For SiO2 (rutile), we look for the strain along [110] under uniaxial stress that gives a uniaxial stress of −6.42 GPa within 1.00 GPa, using BKS calculations in LAMMPS. Runs are possible only at -2, -1, +1 and +2 %, and the search therefore stays within this set.

We begin with a run at −2 %. It gives −13.65 GPa. So far the value is too low. We know that more stretching needs more tensile stress. The next run therefore uses −1 % and returns −6.55 GPa. This is close enough to the target of −6.42 GPa, and the protocol ends after two runs.